Calculations with PBE+D3(BJ) in VASP 6.6.1 were used to establish at which share of Te replaced by S the mean nearest-neighbour distance of Bi2Sb2Te3Se3 (Cm) comes to 2.83 Å, with a tolerance of 0.01 Å. Calculations are available only at 0, 33.3, 66.7 and 100 %.

The first run, at 66.7 %, gave 2.79 Å. Being below the target, this value calls for a second run to show which way to go. At 0 %, 2.90 Å was obtained. A linear estimate from the last two results places the target near 42 %. The closest available setting is 33.3 %, which gave 2.85 Å. No setting meets the target. The target of 2.83 Å lies between the results for the neighbouring settings 33.3 % and 66.7 %, but neither is within the tolerance. The closest result, 2.85 Å, was obtained with 33.3 %. Linear interpolation between the two results reaches the target at about 44 %.